Which of the 14 crystals that contain zirconium reaches a volume per atom of 10.16 Å³, within 0.40 Å³, follows from calculations with PBEsol in GPAW, run for one candidate at a time. The candidates and their known mean atomic masses are as follows.

```
candidate           mean atomic mass (u)
Zr2TiNbN4 (Pmmm)                      47
Zr2NiPd (P4/mmm)                      87
SrZrNbPbO6 (P2/m)                     57
ZrTa2C3 (I4/mmm)                      82
ZrTa2SiC4 (P3m1)                      66
ZrCdO3 (R3c)                          50
ZrHfTi2O8 (Amm2)                      41
Zr2HfMoSi4 (Pmmm)                     71
Zr2HfTaSi4 (Pmmm)                     82
ZrIr3 (Cu3Au type)                   167
ZrMo7Si8 (Pmmm)                       62
ZrTl2NiTe4 (I-42m)                   134
Zr2HfSiC4 (P3m1)                      55
ZrHfGeSe6 (P3m1)                      91
```

Earlier results for crystals that contain zirconium show that those with a higher mean atomic mass mostly have a larger volume per atom. This guides the choice of candidates. Starting with Zr2NiPd, the search obtains 16.95 Å³. That is too high, so the next candidate has a lower mean atomic mass: ZrHfTi2O8, with a mean atomic mass of 41 u. It gives 10.34 Å³. The search ends here, after two runs, with this crystal as the answer.